11 crystals that contain lead are candidates. Goal: formation energy -2.621 eV/atom within 0.100 eV/atom. The formation energy of each is computed in turn with PBEsol in VASP.

Previously calculated volumes per atom of the candidates are as follows.

```
candidate,structure,volume per atom (Å³)
Mn4HgPb,P-6m2,16.30
Cs4Sn3PbCl12,Im-3m,33.98
ZrNb2Pb3O9,Pm,13.59
HfTiPb2O6,P4/m,12.80
Nb2SnPb3O9,Cm,14.67
NiPbC,half-Heusler,15.22
BaPbO3,cubic perovskite,15.82
CdHg3Pb2Te4Se2,Cm,32.42
CdPb3S4,R-3m,24.10
BaSrZrPbO6,F-43m,14.87
MgZn2Pb3Te6,P3m1,36.23
```

For crystals that contain lead, earlier results indicate that volumes per atom and formation energies mostly rise together. Candidates are chosen accordingly. The first candidate is Nb2SnPb3O9, with a formation energy of -1.936 eV/atom. Above target. HfTiPb2O6, whose volume per atom is smaller at 12.80 Å³, gives -2.532 eV/atom. This is the crystal that was sought. The search ends.